Finding the strain along [001] under uniaxial stress that gives Ca4As2O (I4/mmm) a target band gap

At what strain along [001] under uniaxial stress does the band gap of Ca4As2O (I4/mmm) reach 1.134 eV, within 0.004 eV? We answer this with PBEsol calculations in VASP. The settings open to us are limited to -1, 0, +1 and +2 %.

We started at 0 %, which gives 1.092 eV. That is too low, and one run does not show which way to go, so we tried +2 % next, which gives 1.146 eV. The target is enclosed by 0 % and +2 %. A run at +1 %, between them, yields 1.135 eV. That falls within the tolerance, which ends the search after three runs. For exactly 1.134 eV, interpolation between the runs suggests about +0.98 %.